The question here is which of the 10 crystals of space group I4/mmm comes to a volume per atom of 19.31 Å³, to within 0.50 Å³. Calculations are done one candidate at a time, with SevenNet-0+D3(BJ) in SevenNet 0.13.0. The table below gives the known mean atomic mass for every candidate.

| candidate | mean atomic mass (u) |
|---|---|
| Na5Li3F8 | 18.0 |
| Ba2HfS4 | 83.1 |
| K2HgF4 | 50.7 |
| Sb3S3O2 | 61.7 |
| Sc3InN4 | 38.2 |
| RbAgO | 69.8 |
| Nb2O5 | 38.0 |
| Ba4Zr2HfPbO12 | 65.5 |
| Ca3Ga2Cl2O5 | 34.2 |
| Bi2SeO2 | 105.8 |

For crystals of space group I4/mmm, earlier results link a higher mean atomic mass to a larger volume per atom in most cases, so candidates were chosen with this in mind. Starting with RbAgO, the calculated volume per atom is 24.46 Å³. The value is above the target, so Nb2O5 is chosen for its lower mean atomic mass of 38.0 u. Its result is 19.52 Å³. This crystal is therefore the one sought, and the search ends here.